### Finding a crystal with a target band gap among crystals of three elements

In this example we have 16 crystals of three elements and want to find one whose band gap is 2.850 eV, within 0.100 eV. The band gap is calculated for one candidate at a time, using PBEsol+D3 in GPAW. Before these calculations, the crystal structures had already been relaxed with a different method, r2SCAN. The following table lists the candidates together with their mean atomic mass, which is already known.

| candidate | structure | mean atomic mass (u) |
|---|---|---|
| InAlSb2 | P3m1 | 96 |
| Al6SbN5 | Cm | 29 |
| Cd4Te3Se | P-4m2 | 114 |
| MgZnTe2 | R3m | 86 |
| BaCu2As2 | I4/mmm | 83 |
| NaAlF4 | Cmcm | 21 |
| AgGaS2 | P3m1 | 60 |
| AlGa3P4 | Cm | 45 |
| GeSnO4 | P321 | 43 |
| AlInAs2 | P3m1 | 73 |
| Ga4GeO8 | C2/m | 37 |
| CsAuI3 | I4/mmm | 142 |
| Cd5SeS4 | Imm2 | 77 |
| InAlN2 | I-42d | 42 |
| Zn3BeS4 | P3m1 | 42 |
| Al2GaN3 | P-3m1 | 28 |

Earlier work on crystals of three elements shows a trend that helps here, since a higher mean atomic mass tends to come with a smaller band gap. Following this trend, we can pick the next candidate more sensibly.

We begin with Cd5SeS4, whose band gap comes out as 0.772 eV.

Since the result is too low, the next candidate should have a lower mean atomic mass. Ga4GeO8, at 37 u, gives 2.265 eV.

From a linear estimate based on the last two results, the target lies at a mean atomic mass of about 21 u. Among those left, NaAlF4 is nearest (21 u) and gives 6.871 eV.

A linear estimate from the last two results gives a mean atomic mass of about 35 u. The closest remaining candidate is Al6SbN5, at 29 u. The result is 0.000 eV.

Estimate by straight line: mean atomic mass ≈ 26 u. Next Al2GaN3 (28 u): 2.879 eV.

That is close enough to 2.850 eV, which makes this crystal the one we wanted. We needed five runs to find it.